The task is to find the pressure that brings the lattice parameter c of NbSO (Cmmm) to 3.1752 Å, within 0.0020 Å. Each run is a calculation with PBE in VASP. Only the settings 0, 3, 6 and 9 GPa are available for the calculations.

Step 1: run at 0 GPa. The value is 3.2048 Å.
We have a value that is too high. It is known that pressure usually shortens the lattice parameters. That points the search toward 6 GPa. With 6 GPa we obtain 3.1751 Å.
The tolerance is met. The search took two runs.